To find which of 8 crystals of space group C2/m reaches a volume per atom of 11.723 Å³, to within 0.400 Å³, the candidates go through PBE calculations in Quantum ESPRESSO one at a time. The mean atomic masses of all candidates are known from the start:

| candidate | mean atomic mass (u) |
|---|---|
| Mn4ZnO8 | 31.78 |
| Na4PdPtAs4 | 69.31 |
| Lu4ZrSe4O4 | 90.08 |
| Nb6C5 | 56.14 |
| LaYCu2O4 | 52.36 |
| Zr4TiN5 | 48.28 |
| CrCoB8 | 19.74 |
| Y2AlGe2Sn | 78.13 |

The search is guided by earlier results for crystals of space group C2/m, in which a higher mean atomic mass usually came with a larger volume per atom.

1. We begin with LaYCu2O4. Its volume per atom comes out as 16.973 Å³.
2. That is too high, so the next candidate should have a lower mean atomic mass: Mn4ZnO8, at 31.78 u. It gives 11.354 Å³.

That is close enough to the target to end the search, after two runs, with this crystal.